Biaxial strain in the (0001) plane as a means of adjusting the volume per atom of Co (hcp)

Calculations with PBEsol in Quantum ESPRESSO 7.5 were used to find the biaxial strain in the (0001) plane at which Co (hcp) has a volume per atom of 10.61 Å³, within 0.02 Å³. The calculations are limited to -1.6, -0.8, 0, +0.8 and +1.6 %.

A first calculation at +0.8 % yielded 10.48 Å³.

So far the result is too low. It is known that stretching a crystal usually gives it more volume. The search therefore moves to +1.6 %. There the value is 10.60 Å³. This lies within the tolerance of the target value. No further runs are needed.